## The pressure required for a given band gap of SnO (Pmn2_1)

For SnO (Pmn2_1), the pressure is sought at which the band gap equals 1.982 eV, within 0.010 eV. Calculations with HSE06, carried out in VASP, provide the answer. These calculations start from structures that had been relaxed with rVV10. It should be understood that results can be obtained solely at 0, 1, 2 and 3 GPa.

The search begins at 0 GPa, where the value obtained is 2.195 eV. The search began at a setting at the edge of the range, where the value proved too high. This leaves settings on a single side, of which 1 GPa comes next. Its result is 2.070 eV. A linear estimate from the last two results places the target near 1.7 GPa. The run is therefore made at 2 GPa, the closest setting available, and yields 1.976 eV. The run at 2 GPa, giving 1.976 eV, satisfies the target of 1.982 eV. In all, three runs were made.

The following table gives all runs in the order in which they were made.

```
pressure (GPa),band gap (eV)
0,2.195
1,2.070
2,1.976
```